We search 12 crystals of space group I-42m for a Grüneisen parameter of 0.87, within 0.04, using PET-OMAD-S calculations in UPET, one candidate after another.

From earlier calculations, the formation energy is already known for each candidate:

| candidate | formation energy (eV/atom) |
|---|---|
| Hf4Si3GeS4 | -1.2397 |
| Ga3InP4 | -0.3418 |
| Al3InP4 | -0.4740 |
| Cu2ZnSnSe4 | -0.3647 |
| ZnCu2GeSe4 | -0.3405 |
| Cu2ZnSnS4 | -0.4901 |
| Al4SbAs3 | -0.3377 |
| InB3P4 | -0.1025 |
| Hf4SiGe3S4 | -1.1954 |
| Cu2HgSiTe4 | -0.0682 |
| In4AsP3 | -0.2002 |
| In4SbAs3 | -0.1582 |

For crystals of space group I-42m, the formation energy and the Grüneisen parameter mostly move in opposite directions in earlier results, with a higher formation energy going with a smaller Grüneisen parameter. The choice below follows this. The first candidate is In4SbAs3, with a Grüneisen parameter of 0.75. With the value below the target, Al4SbAs3 is chosen for its lower formation energy of -0.3377 eV/atom. It yields 0.39. The result for Al4SbAs3 moved away from the target, against the rule of thumb, so formation energy is not all that counts. The search goes on. Since the result is too low, we pick a crystal with a lower formation energy, namely Hf4SiGe3S4 (-1.1954 eV/atom), and get 1.59. Since the result is too high, we pick a crystal with a higher formation energy, namely Al3InP4 (-0.4740 eV/atom), and get 0.40. Too low. A lower formation energy is needed, so Cu2ZnSnS4 (-0.4901 eV/atom) is next, giving 0.87. The search among the candidates therefore ends with this crystal, whose result lies within the tolerance.